## Screening crystals of two elements to match a target Debye temperature

Which of 10 crystals of two elements had a Debye temperature of 238 K, within 10 K? To find out, we calculated the Debye temperature of one candidate at a time, using r2SCAN+rVV10 in VASP. The following table shows the mean nearest-neighbour distance for each candidate, taken from earlier calculations.

| candidate | mean nearest-neighbour distance (Å) |
|---|---|
| MgAg (CsCl type) | 2.85 |
| PbTe (rock salt) | 3.25 |
| PbS (rock salt) | 2.97 |
| InSb (wurtzite) | 2.82 |
| SnC (zinc blende) | 2.18 |
| WN (WC type) | 2.19 |
| InP (wurtzite) | 2.55 |
| TaSi2 (P6_222) | 2.56 |
| TaSi2 (I4/mmm) | 2.67 |
| Si3Ge (P-4m2) | 2.37 |

Our choice was guided by earlier results for crystals of two elements. In those, a larger mean nearest-neighbour distance had mostly come with a lower Debye temperature.

Our first calculation was for PbTe, which gave 188 K.

The last value was too low, so we looked for a smaller mean nearest-neighbour distance. With 2.97 Å, PbS fit, and it gave 237 K.

Its result fell within the tolerance of the target, and we ended the search after two runs.